## Selection of a crystal by electron affinity from films that contain beryllium

Calculations with PBEsol in the unnamed plane-wave code were made for one candidate after another, to find among 12 films that contain beryllium one with an electron affinity of 3.4 eV within 0.1 eV. Values of the mean nearest-neighbour distance, taken from earlier calculations, were available for all candidates and are listed below.

| candidate | crystal structure | film | mean nearest-neighbour distance (Å) |
|---|---|---|---|
| ZnBeGeSnP4(100) | I-4 | 10.8 Å | 2.251 |
| BeAg2SnS4(100) | I-4 | 8.4 Å | 2.204 |
| Be5Sn5Sb6As4(110) | – | 11 Å, As at the surface | 2.437 |
| Be5Sn5Sb4P6(110) | – | 10 Å, Sb at the surface | 2.278 |
| BeSnAs2(110) | I-42d | 4.0 Å | 2.292 |
| Be4CdSe2S3(11-20) | R3m | 7.2 Å | 2.109 |
| Be2CdHgS4(11-20) | P3m1 | 3.7 Å | 2.170 |
| MgZnBeP2(11-20) | – | 8 Å, Be at the surface | 2.277 |
| Zn2BeTeSe2(11-20) | P3m1 | 4.0 Å | 2.290 |
| BeCdHgSe3(11-20) | P3m1 | 8.1 Å | 2.397 |
| BeAg2SnSe4(100) | I-4 | 8.8 Å | 2.350 |
| Na2Be2O3(001) | P2_1/c | 4.9 Å | 1.767 |

Among films that contain beryllium, a larger mean nearest-neighbour distance had mostly gone with a larger electron affinity in earlier results, and the candidates were chosen accordingly.

1. Calculation began with BeCdHgSe3(11-20), whose electron affinity came out at 4.3 eV.
2. Since the value was above the target, the search moved to a smaller mean nearest-neighbour distance with ZnBeGeSnP4(100), at 2.251 Å, which gave 4.8 eV.
3. The result for ZnBeGeSnP4(100) moved away from the target, against the rule of thumb, so the mean nearest-neighbour distance was not all that counted. The search went on. Since the value was above the target, the search moved to a smaller mean nearest-neighbour distance with Na2Be2O3(001), at 1.767 Å, which gave 1.7 eV.
4. The linear estimate from the last two results pointed to a mean nearest-neighbour distance of about 2.032 Å, and Be4CdSe2S3(11-20), whose mean nearest-neighbour distance was 2.109 Å, came closest of the remaining crystals. It gave 3.3 eV.

The result matched the target of 3.4 eV within the tolerance, so this crystal was the one sought.